I searched 11 films with (110) faces for an electron affinity of 4.02 eV, allowing 0.04 eV. The calculations were made with PBE in GPAW 26.7.0, one candidate after another. Before these calculations, the structures were relaxed with r2SCAN. The following table gives the band gap of the candidates, taken from earlier calculations.

| candidate | crystal structure | film | band gap (eV) |
|---|---|---|---|
| PbSe(110) | rock salt | 13.2 Å | 0.92 |
| ZnSiP2(110) | I-42d | 3.8 Å | 1.51 |
| AlSb(110) | zinc blende | 13.1 Å | 0.75 |
| Al2SbP(110) | – | 9 Å, P at the surface | 0.77 |
| BN(110) | zinc blende | 7.7 Å | 2.39 |
| SnSeS(110) | Imma | 10.6 Å | 0.62 |
| GaP(110) | zinc blende | 13.6 Å | 1.04 |
| Si3Sn(110) | C2/m | 11.6 Å, H-capped | 1.24 |
| NaNO2(110) | Imm2 | 15.2 Å | 2.41 |
| InAs(110) | zinc blende | 8.6 Å | 0.94 |
| ScN(110) | zinc blende | 6.8 Å | 1.53 |

Earlier results for films with (110) faces show that those with a larger band gap mostly have a smaller electron affinity. I used this to guide the choice of candidates.

For ZnSiP2(110), the first candidate, the result was 4.32 eV.

As the value was too high, I moved to BN(110), whose band gap of 2.39 eV is larger. It gave 4.00 eV.

That result identifies the crystal I was looking for, and no further candidates were examined.